Which of the crystals that contain silicon has the wanted Debye temperature?

Which of 16 crystals that contain silicon has a Debye temperature of 462.0 K, to within 20.0 K? We calculate the Debye temperature for one candidate at a time, using MACE-MPA-0 in MACE. Earlier calculations give the volume per atom of each candidate, as listed in the table below.

| candidate | volume per atom (Å³) |
|---|---|
| Co3Ni2Si10 (C2/m) | 13.1 |
| ZrSiC2 (P3m1) | 13.4 |
| Al4SiSnO10 (Amm2) | 10.4 |
| ZrW3Si4Ge (Cm) | 15.0 |
| Ni2IrSi6 (I4/mmm) | 14.2 |
| Ta6SiGe (Pm-3) | 16.4 |
| CoPd3Si4 (Pm) | 13.9 |
| SiCO4 (F-43m) | 13.5 |
| W2MoSi6 (C222) | 13.4 |
| SiSnC2 (P-4m2) | 13.3 |
| Pd3Pt2RuSi3 (Amm2) | 14.4 |
| VSiC2 (P3m1) | 11.1 |
| NdMn6Si5Ge (P6mm) | 13.8 |
| SnSiO4 (C222_1) | 17.9 |
| Si2SnC (I-42d) | 17.1 |
| CoNiSiGe (Pmc2_1) | 12.6 |

For crystals that contain silicon, earlier results indicate that volume per atom and Debye temperature mostly run against each other. A larger volume per atom tends to mean a smaller value of Debye temperature, and we let this steer the search.

1. The first candidate is Ni2IrSi6, and its Debye temperature comes out as 374.3 K.
2. The value lies below the target, so the next candidate should have a smaller volume per atom. We take SiSnC2, with 13.3 Å³, and obtain 556.4 K.
3. If the last two results are joined by a straight line, the target falls at a volume per atom of about 13.8 Å³. The remaining candidate closest to this is NdMn6Si5Ge, with 13.8 Å³, and we find 471.3 K.

This is the crystal we were looking for, and it took three runs to find it.